Which of 14 crystals of three elements has a band gap of 2.6 eV, within 0.2 eV? Candidates are calculated one by one with HSEsol in VASP 6.6.1. These calculations start from structures relaxed with PBE. Mean atomic mass is already known for all candidates:

```
candidate	mean atomic mass (u)
Cd2AsCl (P3m1)	83.80
SiCO4 (P2_1)	17.35
Al2SbP (P-4m2)	51.67
Hg2AsCl (P3m1)	127.89
Al2InAs3 (Imm2)	65.59
Sn2TeSe (R-3m)	111.00
LaIO (P4/nmm)	93.94
Mg4Te3Se (P3m1)	69.87
Zn2CdS3 (Cmc2_1)	56.56
ZrHfO4 (P-4m2)	55.62
CoIrSi2 (P2_1)	76.83
Ge2Sb2Te5 (Cm)	114.09
Ti2GeO6 (C222)	29.37
Mg4SiGe (P4/mmm)	32.99
```

Earlier results for crystals of three elements show that a higher mean atomic mass mostly comes with a smaller band gap. This guides the choice of candidate. Run 1, SiCO4: 8.0 eV. Result too high. Next candidate Cd2AsCl, mean atomic mass 83.80 u, higher than before. Result 0.0 eV. Linear estimate: mean atomic mass near 62.20 u. Al2InAs3, at 65.59 u, is nearest among those left and gives 1.6 eV. Straight-line estimate for mean atomic mass: 54.21 u. Of the remaining crystals, ZrHfO4 (55.62 u) comes closest. Result 5.8 eV. This is too high, so a crystal with a higher mean atomic mass comes next: Zn2CdS3, whose mean atomic mass is 56.56 u. It gives 2.7 eV. This crystal is the one the search was looking for.